**Identification of a crystal with a specified band gap among crystals of space group Pm**

Among 11 crystals of space group Pm, one with a band gap of 2.554 eV, within 0.090 eV, is sought. The band gap is calculated for one candidate at a time at the PBE+D3(BJ) level with SIESTA 5.4.2. Prior to these calculations, all structures were relaxed with PBEsol. For every candidate, the mean atomic mass is already available and is listed below.

| candidate | mean atomic mass (u) |
|---|---|
| Al4GaIn5P10 | 53.1 |
| SiGe4SnN8 | 39.2 |
| MgCd2HgTe4 | 120.0 |
| AlGaBN3 | 24.9 |
| Al2Ga2InP5 | 46.3 |
| Ge2SiN4 | 32.8 |
| Al4Sb2AsP | 57.2 |
| SiGeSnN4 | 39.4 |
| Al2GaInS6 | 43.1 |
| Si5GeN8 | 23.2 |
| Al2GaInSe6 | 71.2 |

The choice of candidates is guided by earlier results for crystals of space group Pm, in which those with a higher mean atomic mass mostly show a smaller band gap.

Al2GaInS6 is calculated first and gives 1.483 eV. A lower mean atomic mass is sought next because the value is too low, and Si5GeN8, with a mean atomic mass of 23.2 u, gives 4.045 eV. Taking a straight line through the preceding two results, a mean atomic mass near 34.8 u is predicted. Among the remaining crystals, Ge2SiN4 (32.8 u) is nearest and yields 3.050 eV. Linear estimation based on the last two results indicates a mean atomic mass of roughly 37.6 u. The candidate nearest to this, SiGe4SnN8 at 39.2 u, results in 1.945 eV. The search was concluded without a match. Based on the results obtained and the selection rule applied, the sought crystal is expected to have a mean atomic mass between 32.8 u and 39.2 u, but no untried candidate falls within this interval. The closest result, 3.050 eV, was obtained for Ge2SiN4.